Our goal here is a mean nearest-neighbour distance of 2.7975 Å for Al (P6_3/mmc), within 0.0030 Å. We vary the pressure and calculate each setting with r2SCAN in GPAW. The settings we can actually compute are 0, 1.5, 3 and 6 GPa, and that is the full list.

Running first at 0 GPa, we get 2.8252 Å. Right now we are too high. Here the physics helps: pressure usually brings the atoms closer together. That points us to 3 GPa, which gives 2.7961 Å. That falls inside the tolerance around the target, and we are done after two runs.